Which of 14 films that contain iron has a net spin moment per atom of 1.30 μB, within 0.05 μB? We calculate the net spin moment per atom with PBEsol in GPAW 26.7.0, one candidate at a time. Earlier calculations give the density of states near the Fermi level of each candidate, as the following table lists.

| candidate | crystal structure | film | DOS within 0.2 eV of the Fermi level (states/eV per atom) |
|---|---|---|---|
| ZnFeNi2(110) | Pmmm | 8.1 Å | 0.71 |
| Fe3Ni3Ge2(111) | – | 8 Å, Ni at the surface | 1.11 |
| Fe3Sn(110) | Fm-3m | 8.4 Å | 0.92 |
| Fe2PdPt(100) | I4/mmm | 7.6 Å | 0.99 |
| Fe2CoNi(100) | Pmma | 7.0 Å | 1.17 |
| Fe2NiPt(110) | Pmmm | 6.3 Å | 0.85 |
| Mn2Fe3Ni5B10(010) | – | 7 Å, Mn at the surface | 0.53 |
| RbZrFeAs2(100) | I-4m2 | 8.4 Å | 0.61 |
| FeNi(001) | – | 8 Å, Fe at the surface | 0.90 |
| NbZn2Fe(110) | P4/mmm | 7.7 Å | 0.66 |
| FeNi2SiGe2(110) | – | 8 Å, Fe at the surface | 0.59 |
| FeCoNiPt(110) | Pmm2 | 6.3 Å | 0.97 |
| FePt(11-20) | R-3m | 8.1 Å | 0.90 |
| MgFe2O3(001) | I4/mmm | 6.4 Å | 0.81 |

To choose among the candidates, the search uses what earlier results show for films that contain iron, namely that a higher density of states near the Fermi level mostly comes with a larger net spin moment per atom.

1. The first candidate, Fe2PdPt(100), gives 1.71 μB.
2. This is too high, so the next candidate has a lower density of states near the Fermi level: Fe2NiPt(110), with 0.85 states/eV per atom. It gives 1.69 μB.
3. Since the value is too high, we choose ZnFeNi2(110), with a lower density of states near the Fermi level of 0.71 states/eV per atom. The calculation gives 0.90 μB.
4. A straight line through the last two results puts the target at a density of states near the Fermi level of about 0.78 states/eV per atom. Among the crystals left, MgFe2O3(001) comes nearest with 0.81 states/eV per atom, and it gives 1.31 μB.

So the search ends here, with the crystal it looks for.